Using PBE in VASP, I searched for the biaxial strain in the (001) plane at which LaCuSeO (P4/nmm) has a minimum optical phonon frequency of 64 cm⁻¹, to within 2 cm⁻¹. The available runs cover -2, -1, 0, +1 and +2 % and nothing in between.

Starting at 0 %, I obtain 50 cm⁻¹. The value is too low. With a single run I cannot tell the direction, so I make a second run at +2 %, which gives 24 cm⁻¹. Drawing a straight line through the last two results puts the target at about -1.1 %. At -1 %, the nearest setting I can use, the result is 60 cm⁻¹. I go further in the same direction, to -2 %, and obtain 65 cm⁻¹. This lies close enough to the target of 64 cm⁻¹, and I stopped after four runs. An interpolation between the runs puts exactly 64 cm⁻¹ at about -1.80 %.